Which of 10 films with (001) faces has an electron affinity of 1.18 eV, to within 0.09 eV? To answer this, the electron affinity is calculated with LDA in SIESTA for one candidate at a time. For each candidate, the mean nearest-neighbour distance has been determined in earlier calculations. These values are collected below.

```
candidate        crystal structure                     film  mean nearest-neighbour distance (Å)
AgCl(001)                        –   8 Å, Ag at the surface                                2.659
Hf3Ta2O10(001)                   –   8 Å, Ta at the surface                                1.942
ZrTiO4(001)                 I4_1/a                   10.4 Å                                1.875
Sr2Ca3Cl10(001)                  –  10 Å, Sr at the surface                                2.693
SiO2(001)                   rutile                    8.1 Å                                1.690
Na2AgCl3(001)                    –   8 Å, Na at the surface                                2.678
Na3Ag2Cl5(001)                   –  14 Å, Ag at the surface                                2.665
Li2TiF6(001)              P4_2/mnm                   13.4 Å                                1.870
HfO2(001)                        –   8 Å, Hf at the surface                                1.982
ZnF2(001)                        –   8 Å, Zn at the surface                                1.936
```

Among films with (001) faces, a larger mean nearest-neighbour distance has in earlier results mostly gone together with a smaller electron affinity. The search draws on this tendency. ZnF2(001) is calculated first and gives 3.61 eV. To lower the result, the search moves to a larger mean nearest-neighbour distance, selecting Sr2Ca3Cl10(001) (2.693 Å). The value obtained is 1.13 eV. With this value, the crystal meets the target of 1.18 eV and the search is complete after two runs.